Which thickness of a film with (100) faces gives Li2CdSiO4 (C2/m) the wanted mean nearest-neighbour distance

We look for the thickness of a film with (100) faces that brings the mean nearest-neighbour distance of Li2CdSiO4 (C2/m) to 1.8901 Å (tolerance 0.0008 Å), calculating with PBEsol in Quantum ESPRESSO. Runs are restricted to 4.8, 9.6, 14.4 and 19.2 Å, and no other settings can be requested.

The first run, at 9.6 Å, gives 1.8809 Å.

This falls short of the target. A run at 19.2 Å is needed to see which way to go, and it yields 1.8902 Å.

This meets the target of 1.8901 Å within tolerance, and the search ends after two runs in total.